Here the task was to find, among 9 crystals with the zinc-blende structure, a crystal with a maximum zone-centre phonon frequency without LO shift of 249.28 cm⁻¹ (tolerance 20.00 cm⁻¹). We worked through them one by one with PET-OMAD-S+D3(BJ) calculations in UPET.

Earlier calculations had already given us the volume per atom of all the candidates. They are listed here.

| candidate | volume per atom (Å³) |
|---|---|
| GaSb | 27.485 |
| GaN | 11.186 |
| SiC | 10.161 |
| InN | 15.240 |
| GaP | 19.546 |
| CdTe | 32.964 |
| CdSe | 27.256 |
| GeC | 11.675 |
| SnC | 15.607 |

Among crystals with the zinc-blende structure, earlier results showed a larger volume per atom mostly going with a lower maximum zone-centre phonon frequency without LO shift, and that guided which candidate we picked.

Our first calculation was for SnC and gave a maximum zone-centre phonon frequency without LO shift of 568.74 cm⁻¹. That was too high, so the next crystal had a larger volume per atom. It was CdSe, with 27.256 Å³, and it gave 176.92 cm⁻¹. To bring the value up, the next pick had a smaller volume per atom. It was GaP, whose volume per atom was 19.546 Å³, and the result was 360.96 cm⁻¹. We stopped the search without a match. Going by the rule that guided it and what we had already computed, the volume per atom had to land between 19.546 Å³ and 27.256 Å³ to reach 249.28 cm⁻¹. No candidate we hadn't tried yet sat in that window. Of everything we ran, CdSe came closest, with 176.92 cm⁻¹.